Calculations with PBEsol in SIESTA 5.4.2 are used to find the strain along [001] under uniaxial stress at which Zr3HfO8 (P-4m2) has a mean nearest-neighbour distance of 2.086 Å. A deviation of up to 0.001 Å is accepted. A run can be set up at -2.4, -1.6, -0.8 and 0 %, but not at any other setting.

The first run, at 0 %, gives 2.078 Å.

The first run used a setting at one end of the range, and its result was too low. Only settings on one side of it remain. The next run uses -1.6 % and gives 2.085 Å. That meets the target within the tolerance, so the search finishes with two runs.